The biaxial strain in its plane at which WMoO6 (single layer) reaches a target film height

We sought the biaxial strain in its plane at which the film height of WMoO6 (single layer) reaches 6.335 Å, within 0.020 Å, using PBE calculations in VASP. Only the settings -2.4, -1.2, 0, +1.2 and +2.4 % can be computed.

The initial run at 0 % resulted in 6.485 Å. Since one run alone gives no direction and the value was too high, a second run followed at -1.2 %. It yielded 6.599 Å. A linear estimate from the last two runs places the target near +1.6 %. We used the nearest available setting, +1.2 %, and obtained 6.405 Å. A straight line through the last two runs reaches the target at about +2.1 %. The nearest available setting is +2.4 %, which gave 6.334 Å. This meets the tolerance. In total, the search required four runs.